Our question is which of 14 crystals that contain arsenic has an effective electron mass of 0.320 mₑ, allowing a tolerance of 0.020 mₑ. We calculate the effective electron mass with r2SCAN+D3(BJ) in VASP 6.6.1, one candidate after another.

Before we start, it helps to look at what earlier calculations tell us. The following table gives the band gap for each candidate.

```
candidate     structure  band gap (eV)
SbAsS2I2         Pmc2_1           1.71
AlIn2As2P         I-4m2           1.21
Mg4ZnHgAs4         P3m1           0.42
GaAs        zinc blende           1.05
AlGa4SbAs4        I-4m2           0.89
As2S3              Pnma           1.33
CaSbAsO6           P312           3.89
AsI3                R-3           2.36
AlAs        zinc blende           1.78
GaB3As2N2          Imm2           0.45
BAs         zinc blende           1.36
BiAsTe2Se           R3m           0.43
Al3In2As5           R3m           1.32
Al3Ga2As5         I-4m2           1.65
```

For crystals that contain arsenic, earlier results suggest that a larger band gap usually goes together with a larger effective electron mass. This gives us a useful hint about which candidate to try next.

1. We begin with CaSbAsO6, whose effective electron mass comes out as 0.429 mₑ.
2. The result is too high. Following our rule, we turn to AlAs, which has a smaller band gap of 1.78 eV, and obtain 0.311 mₑ.

With this result we have found the crystal we were after, and no further calculations are needed. In total, the search for 0.320 mₑ took two runs.